## A search among films with (0001) faces for a given net spin moment per atom

This search covers 8 films with (0001) faces. We seek a net spin moment per atom of 1.0 μB within 0.1 μB. Each candidate is calculated in turn with WC in FLEUR. We used structures relaxed with PBE.

For each candidate, the density of states near the Fermi level is known from earlier calculations. The values are as follows.

| candidate | crystal structure | film | DOS within 0.2 eV of the Fermi level (states/eV per atom) |
|---|---|---|---|
| Cr2CN(0001) | P-3m1 | 8.1 Å | 0.69 |
| TiAg2(0001) | – | 14 Å, Ti at the surface | 0.89 |
| Al3Fe2(0001) | – | 12 Å, Fe at the surface | 1.13 |
| Co(0001) | hcp | 18.1 Å | 0.90 |
| Fe3Ni2(0001) | – | 8 Å, Fe at the surface | 1.35 |
| Fe2Ni2W(0001) | – | 8 Å, W at the surface | 1.11 |
| Fe2Ni2Ru(0001) | – | 8 Å, Ru at the surface | 1.19 |
| CoCu2(0001) | P-3m1 | 6.3 Å | 1.13 |

Earlier results for films with (0001) faces show that a higher density of states near the Fermi level mostly goes with a larger net spin moment per atom. This guides the choice.

The first candidate is TiAg2(0001). Its net spin moment per atom comes out at 0.3 μB.

Below the target, the search moves to a higher density of states near the Fermi level and takes Fe2Ni2W(0001) (1.11 states/eV per atom). This gives 0.8 μB.

By a straight line through the last two points, the target lies near a density of states near the Fermi level of 1.20 states/eV per atom. We take Fe2Ni2Ru(0001), with 1.19 states/eV per atom, and obtain 1.7 μB.

This is too high, so a crystal with a lower density of states near the Fermi level is next: Al3Fe2(0001), with 1.13 states/eV per atom. It gives 1.0 μB.

The tolerance is met. The search is complete after four runs.